# Biaxial strain in the (0001) plane needed for Ga6AsP5 (P3m1) to reach a target mean nearest-neighbour distance

The task was to find the biaxial strain in the (0001) plane at which the mean nearest-neighbour distance of Ga6AsP5 (P3m1) reached 2.3725 Å, within 0.0010 Å. This was determined with PET-OMAD-S calculations in UPET. No runs could be made outside the settings -1, 0, +1 and +2 %.

The search started at +2 %, which gave 2.3771 Å. The last result was too high. The next setting, +1 %, was chosen on the side indicated by the fact that stretching a crystal usually moves its atoms apart. It gave 2.3725 Å. This was within the tolerance, and the search ended after two runs.